**Search over pressure for a target minimum direct gap of CuAgCl2 (P-4m2)**

Wanted is the pressure at which the minimum direct gap of CuAgCl2 (P-4m2) comes to 2.205 eV, give or take 0.009 eV. The answer comes from calculations with GLLB-SC in GPAW 26.7.0. The geometries come from an earlier relaxation with PBEsol. The available settings are limited to 0, 1, 2, 3 and 4 GPa.

The search starts at 3 GPa. The result is 2.076 eV. The result lies below the target. The direction is not yet known from a single run. A second run at 1 GPa gives 2.171 eV. A linear estimate from the last two runs puts the target at about 0.3 GPa. The closest setting on offer is 0 GPa. It gives 2.209 eV. This lies within the tolerance. The search ends after three runs.